Among 10 crystals that contain tin, one with a band gap of 4.35 eV, within 0.20 eV, was searched for by calculating candidates one by one with r2SCAN in VASP 6.6.1.

Below, the candidates are listed together with their volume per atom, taken from earlier calculations.

```
candidate      structure  volume per atom (Å³)
LaSn3         Cu3Au type                  27.5
HfSi2SnO8             P2                  10.9
MgZnSnO4            Imma                  11.7
HfSnS4              Cmmm                  22.8
CuSn2Pb2            Ccc2                  25.8
Sn5C3              P-43m                  20.3
BaSr2Zr2SnO9        Cmmm                  14.2
KLaZrSnO6        P-42_1m                  13.6
Rb2SnAs2            Ibam                  36.9
ZrSnO3              P4mm                  14.5
```

In earlier results for crystals that contain tin, those with a larger volume per atom were mostly found to have a smaller band gap, and the candidates were selected accordingly.

The first candidate, LaSn3, gives a band gap of 0.00 eV. The result falls short of the target. Moving to a smaller volume per atom, we calculated HfSi2SnO8 (10.9 Å³) and obtained 4.33 eV. The search among crystals stopped here, with the sought crystal identified after two runs.